# The Fermi velocity of crystals that contain carbon: looking for a match

One at a time, 10 crystals that contain carbon are examined with WC in GPAW to find a crystal whose Fermi velocity comes to 2.484 ×10⁵ m/s, within 0.200 ×10⁵ m/s. The crystal structures used here had previously been relaxed with PBEsol. For each candidate, the mean atomic mass is available in advance, as shown here.

```
candidate        mean atomic mass (u)
TaVC2 (P4/mmm)                  63.98
WMoC (R3m)                      97.27
VMoC (R3m)                      52.97
TiMoC (R3m)                     51.94
TaNbC2 (P4/mmm)                 74.47
NbCrSiC (R3m)                   46.25
ZrWC2 (P-6m2)                   74.77
NbWC2 (R-3m)                    75.19
TaNbC2 (P-6m2)                  74.47
TaWC2 (R-3m)                    97.20
```

Among crystals that contain carbon, previous calculations indicate that a higher mean atomic mass usually goes with a higher Fermi velocity. This trend informs which candidate to examine next.

1. For TaNbC2 (P4/mmm), the first crystal examined, the result is 8.639 ×10⁵ m/s.
2. The result exceeds the target, and the search turns to a lower mean atomic mass. The choice is NbCrSiC, at 46.25 u, which yields 2.579 ×10⁵ m/s.

That matches the target of 2.484 ×10⁵ m/s, so this crystal is the one being looked for.